Calculations with PET-OMat-S in UPET are used to find the thickness of a film with (11-20) faces at which Ge7C (P3m1) has a mean nearest-neighbour distance of 2.2875 Å, to within 0.0003 Å. Calculations are available for 3.8, 5.7, 7.6 and 9.5 Å only.

The search is started at 3.8 Å, which gives 2.2554 Å.

A value that is too low was obtained in the first run, which used the extreme setting. Only one side is therefore left, and 7.6 Å is run next, giving 2.2877 Å.

The target of 2.2875 Å is met within the tolerance, and the search is stopped.